Strain along [11-20] under uniaxial stress as a means to set the volume per atom of MoS2 (P6_3/mmc)

For MoS2 (P6_3/mmc), the volume per atom is to reach 17.94 Å³, within 0.02 Å³. The strain along [11-20] under uniaxial stress needed for this is found with r2SCAN+rVV10 calculations in VASP 6.6.1. Runs are available only at -1, 0, +1 and +2 %.

Starting at 0 %, the value is 18.05 Å³. The next run uses -1 % and gives 17.94 Å³. This choice follows from the last result, which was too high, and from the fact that stretching a crystal usually gives it more volume. This is within the tolerance. The search ends here.